Screening crystals that contain bismuth for a target formation energy

The target was a formation energy of -1.0771 eV/atom, within 0.1000 eV/atom. The candidates were 13 crystals that contain bismuth. I calculated one at a time, with r2SCAN in the unnamed code.

Earlier calculations give the volume per atom for each candidate:

| candidate | volume per atom (Å³) |
|---|---|
| K2TaBiO6 (P4/mmm) | 13.562 |
| NbBiO4 (Cmmm) | 14.121 |
| ScGeBiTe2S2 (Pmm2) | 29.262 |
| BaCdBiF (P4/nmm) | 26.962 |
| ZrPbBi2O6 (Pmm2) | 17.539 |
| BiPO4 (Cmmm) | 11.537 |
| BiIO (Pnma) | 26.633 |
| BaNaHfBiO6 (F-43m) | 14.263 |
| TlBiS2 (P-6m2) | 30.680 |
| AuBiS2 (P-6m2) | 27.890 |
| Ca2ScBiO6 (R-3) | 13.172 |
| Ca2TaBiO6 (P4/mmm) | 14.858 |
| Sc2AlBiO6 (P-6m2) | 12.876 |

Among crystals that contain bismuth, a larger volume per atom mostly goes with a higher formation energy. That guides the choice here.

ScGeBiTe2S2 came first, with a result of -0.6521 eV/atom. Too high. Next was BiIO, with a smaller volume per atom of 26.633 Å³. The result was -1.0413 eV/atom. This one fits, so I stopped here.